The task is to find, among 11 films with (010) faces, a crystal with an electron affinity of 4.896 eV, give or take 0.030 eV. Calculations with PBEsol, carried out in GPAW, are made for one candidate after another.

The table below lists, for each candidate, the mean nearest-neighbour distance obtained in earlier calculations.

| candidate | crystal structure | film | mean nearest-neighbour distance (Å) |
|---|---|---|---|
| MnCd2S3(010) | Imm2 | 12.1 Å | 2.407 |
| Al2GaBi3(010) | Imm2 | 13.5 Å | 2.742 |
| Ga2SeS2(010) | Cc | 13.1 Å | 2.313 |
| AgBi2S3Br(010) | P2_1/m | 10.0 Å | 2.575 |
| Cu2SnS3(010) | Cc | 17.1 Å | 2.287 |
| Li2LuBiS4(010) | C2/m | 5.8 Å | 2.551 |
| In4AsP3(010) | Cm | 8.4 Å | 2.524 |
| Ge5Te3S2(010) | Cm | 8.0 Å | 2.578 |
| Rb2S(010) | Pnma | 7.6 Å | 3.111 |
| ZnCd2SeS2(010) | Imm2 | 12.1 Å | 2.392 |
| ZnGeN2(010) | Pna2_1 | 6.4 Å | 1.854 |

Earlier results for films with (010) faces show that those with a larger mean nearest-neighbour distance mostly have a smaller electron affinity. This trend guides the choice of which candidate to try next.

We start with In4AsP3(010), for which the calculation gives 3.918 eV.

Since the value lies below the target, we turn to a crystal with a smaller mean nearest-neighbour distance, namely Ga2SeS2(010) with 2.313 Å, and obtain 4.611 eV.

Drawing a straight line through the two latest results, we expect the target near a mean nearest-neighbour distance of 2.226 Å. The closest remaining candidate is Cu2SnS3(010) (2.287 Å), which yields 4.914 eV.

This crystal is therefore the one the search was looking for.